**Screening crystals of space group Imm2 for a wanted transverse speed of sound**

Out of 15 crystals of space group Imm2, which one has a transverse speed of sound of 3.34 km/s, to within 0.10 km/s? I calculated the candidates one by one with PBEsol in VASP.

For each candidate we already have the volume per atom from earlier calculations:

| candidate | volume per atom (Å³) |
|---|---|
| AlIn2As2N | 21.047 |
| InB2Sb2As | 20.748 |
| Si3C | 14.691 |
| TiMoP2 | 14.361 |
| Ga3In2Sb5 | 30.898 |
| Si2GeSnO8 | 9.337 |
| In2BSbAs2 | 24.267 |
| FeCoPt | 12.427 |
| Ga2InSbAs2 | 26.307 |
| ZnCd2Se3 | 26.141 |
| AgSi2P3 | 19.100 |
| BaSc2TiO6 | 12.569 |
| Ga2In3P5 | 23.143 |
| Ga5As4P | 22.127 |
| Mg3SeS2 | 23.671 |

Earlier results show that, for crystals of space group Imm2, those with a larger volume per atom mostly have a lower transverse speed of sound. The choice of candidates follows this. The first candidate, AlIn2As2N, gives 2.30 km/s. Since the result is too low, I moved to a crystal with a smaller volume per atom, namely Si3C (14.691 Å³), which gives 5.19 km/s. Drawing a straight line through the last two points, the target corresponds to a volume per atom near 18.760 Å³. The nearest remaining crystal is AgSi2P3 (19.100 Å³), which gives 3.32 km/s. So this is the one, and the search ends after three runs.